**Finding the biaxial strain in the (0001) plane that gives Si3Ge (P3m1) the wanted strain normal to the plane**

This memo records a search for the biaxial strain in the (0001) plane at which Si3Ge (P3m1) reaches a strain normal to the plane of -0.7 %, give or take 0.1 %. All runs use r2SCAN in VASP. My runs are limited to -3, -1.5, +1.5 and +3 %.

A first calculation at +1.5 % yields -0.4 %. It is known that a crystal that is stretched in a plane usually gets thinner across it. The value I have is too high, so I stepped to +3 % on the appropriate side and obtained -0.7 %. The result is within tolerance of the target, so no further runs are needed. Total: two runs.